### Setting the volume per atom of BaSrZr2O6 (Fm-3m) through the biaxial strain in the (001) plane

The task was to find, by calculation with rigid-ion Morse in LAMMPS, the biaxial strain in the (001) plane at which BaSrZr2O6 (Fm-3m) has a volume per atom of 14.20 Å³ within 0.03 Å³. Keep in mind that we can run it at -2.4, -1.6, -0.8 and 0 %, and at no other setting.

Starting at -2.4 %, the result was 14.04 Å³. Up to now the value is too low. It is known that stretching a crystal usually gives it more volume. Following that, the search moves on to -1.6 %, where the result is 14.22 Å³. That meets the target within the tolerance, so there was no need to go further. In all, the search used two runs. Between the runs, an interpolation puts exactly 14.20 Å³ at about -1.689 %.